The question was which of 12 films that contain gallium reaches an ionisation energy of 5.3 eV within 0.1 eV, and we answered it by calculating one candidate at a time with r2SCAN in VASP 6.6.1. The crystal structures had been relaxed beforehand with PBEsol. Earlier calculations give the band gap of each candidate, listed below.

| candidate | crystal structure | film | band gap (eV) |
|---|---|---|---|
| AlGaInN3(001) | P2_1 | 9.8 Å | 2.0 |
| GaInSbP(11-20) | P3m1 | 8.4 Å | 1.2 |
| Al2GaInSb4(010) | Cm | 8.8 Å | 0.9 |
| GaInSbN(11-20) | P3m1 | 7.8 Å | 0.3 |
| Ga2PN(11-20) | P3m1 | 3.5 Å | 2.6 |
| Ga5SbAs4(11-20) | R3m | 8.1 Å | 1.1 |
| AlGa4As5(100) | I-4 | 9.0 Å | 1.0 |
| AlGaO3(11-20) | R3c | 9.8 Å | 2.9 |
| Sc2GaN3(010) | Immm | 4.5 Å | 1.8 |
| Al5Ga3In2N10(11-20) | – | 8 Å, In at the surface | 1.7 |
| Ba9GaIn2N9(0001) | – | 8 Å, In at the surface | 0.9 |
| GaInO3(10-11) | R-3 | 8.6 Å | 1.7 |

The choice is guided by earlier results for films that contain gallium, in which a larger band gap mostly came with a higher ionisation energy. A first calculation for Ga5SbAs4(11-20) yields an ionisation energy of 5.1 eV. Too low, so a larger band gap was needed next. GaInSbP(11-20), with a band gap of 1.2 eV, yields 5.0 eV. The outcome for GaInSbP(11-20) runs against the rule of thumb, showing that the band gap does not account for everything. The search continued. Since the result is too low, we chose Al5Ga3In2N10(11-20), whose band gap is larger at 1.7 eV, and obtained 5.3 eV. With this the target of 5.3 eV is met within the tolerance, and this crystal is the answer.